## Finding the pressure that gives InAgSe2 (I-42d) a chosen volume per atom

The pressure is varied until the volume per atom of InAgSe2 (I-42d), calculated with PBE+D4 in CP2K, lies within 0.1 Å³ of 26.6 Å³. Calculations are available only at 0, 1.5, 3 and 6 GPa.

The search starts at 0 GPa, which gives 28.0 Å³. So far the result is too high, and pressure lowers the volume per atom. The search therefore continues with 1.5 GPa, giving 27.2 Å³.

Through the last two results, a straight line meets the target at about 2.6 GPa, so the next run is at 3 GPa. It gives 26.6 Å³. At 3 GPa, with 26.6 Å³, the target of 26.6 Å³ is met after three runs.